This part concerns Al5GaN6 (P31m). Using LDA calculations in Quantum ESPRESSO 7.5, I search for the biaxial strain in the (10-10) plane at which its band gap is 4.017 eV, give or take 0.020 eV. For this question I am limited to the settings -1, 0, +1 and +2 %, and I cannot place runs between them.

I started at 0 %, which gives 3.948 eV. The value is too low so far. With only one point the direction is unknown, so next I calculated at +1 % and got 3.863 eV.

Fitting a line to the last two runs puts the target at about −0.8 %, so I went to −1 % as the nearest setting. It gives 4.013 eV. This meets the target within the tolerance, so I concluded the search after three runs.